For Al2SeS (single layer), the minimum direct gap depends on the biaxial strain in its plane. The search seeks a minimum direct gap of 2.561 eV, within 0.006 eV. The calculations use FLEUR MaX-R8.1 with WC. Structure relaxation was done earlier, with PBEsol. The possible settings are 0, +1, +2 and +3 %. Values between them were not calculated.

The search starts at 0 %. This gives 2.634 eV. A result that is too high at an extreme setting leaves settings on one side only. The search therefore continued with +1 %. This run gave 2.602 eV. A linear estimate from the last two runs puts the target near +2.3 %. The closest setting is +2 %, which gives 2.563 eV. The result lies within the tolerance. No further runs were needed.